We seek the pressure at which the density of InSbSe3 (R3m) equals 6.703 g/cm³ to within 0.040 g/cm³. The calculations use PET-OMAD-S as implemented in UPET 0.3.1. Runs are limited to 0, 2, 4 and 8 GPa, and no intermediate settings are available.

We begin at 0 GPa, which gives 6.465 g/cm³. So far the value is too low. It is known that pressure raises the density. The search therefore moves to 4 GPa, which gives 6.869 g/cm³.

Drawing a straight line through the two most recent points gives about 2.4 GPa for the target. The closest setting we can use is 2 GPa, and it yields 6.683 g/cm³. This lies within the tolerance, and the search is complete after three runs in total.

The table below gives the complete set of runs described here, in chronological order.

| pressure (GPa) | density (g/cm³) |
|---|---|
| 0 | 6.465 |
| 4 | 6.869 |
| 2 | 6.683 |